**Searching crystals of space group P-6m2 that contain vanadium for a given elastic constant C13**

Which of 11 crystals of space group P-6m2 that contain vanadium has an elastic constant C13 of 37 GPa, within 5 GPa? I worked through them one at a time with PET-OMat-S calculations in UPET.

Here is the formation energy for each candidate, taken from earlier calculations:

<table>
<tr><th>candidate</th><th>formation energy (eV/atom)</th></tr>
<tr><td>ScVAlC</td><td>−0.47</td></tr>
<tr><td>V2CuAuSe4</td><td>−0.38</td></tr>
<tr><td>V5MoN6</td><td>−1.10</td></tr>
<tr><td>V2PSe</td><td>−0.65</td></tr>
<tr><td>VCo2MoAs4</td><td>−0.28</td></tr>
<tr><td>TaV2N3</td><td>−1.17</td></tr>
<tr><td>Ta2Nb2VN5</td><td>−1.15</td></tr>
<tr><td>Sc7V</td><td>0.12</td></tr>
<tr><td>V2CuAuTe4</td><td>−0.10</td></tr>
<tr><td>V2CuAuS4</td><td>−0.61</td></tr>
<tr><td>V3Pt2Re3</td><td>−0.24</td></tr>
</table>

Among crystals of space group P-6m2 that contain vanadium, a higher formation energy has mostly gone with a lower elastic constant C13 in earlier results. I relied on that when picking candidates.

I began with Ta2Nb2VN5. Its elastic constant C13 comes out at 147 GPa. This is too high, so a crystal with a higher formation energy is next: VCo2MoAs4, with −0.28 eV/atom. It gives 115 GPa. Since the value is too high, the next choice is Sc7V, whose formation energy is higher at 0.12 eV/atom. The result is 35 GPa. That matches 37 GPa, so this is the crystal I was after, found in three runs.